Which of 9 crystals of space group P2_13 has a density of 13.1 g/cm³ within 0.3 g/cm³? To answer this, candidates were calculated one after another using LDA as implemented in VASP. The following table gives the known mean atomic mass for every candidate.

| candidate | mean atomic mass (u) |
|---|---|
| NiSi | 43.4 |
| GaPt | 132.4 |
| MnSi | 41.5 |
| AlPt | 111.0 |
| LaIrSi | 119.7 |
| FeSi | 42.0 |
| RhGe | 87.8 |
| BeAu | 103.0 |
| RuSi | 64.6 |

The choice of the next candidate draws on earlier results for crystals of space group P2_13, in which a higher mean atomic mass was mostly accompanied by a higher density.

1. Starting with MnSi, the calculated density is 6.4 g/cm³.
2. Since the result is too low, a candidate with a higher mean atomic mass was selected, namely AlPt (111.0 u), which gives 13.0 g/cm³.

This crystal is therefore the one sought, and the search ends here.